At which biaxial strain in the (0001) plane does the mean nearest-neighbour distance of Ge3N4 (P6_3/m) come to 1.8582 Å, within 0.0010 Å? This was determined from PBE calculations in CP2K 2026.2. Only the settings -1.5, -1, -0.5 and 0 % are accessible in the present set of runs.

At -0.5 %, the initial calculation yields 1.8553 Å. At this stage the result was too low. It is known that stretching a crystal usually moves its atoms apart, so 0 % was chosen next, giving 1.8601 Å. The search ended without a match. Although the target of 1.8582 Å falls between the results for -0.5 % and 0 %, which are adjacent settings, both lie outside the tolerance. Of the two, 0 % comes closest (1.8601 Å). A straight line between them reaches the target at roughly -0.20 %.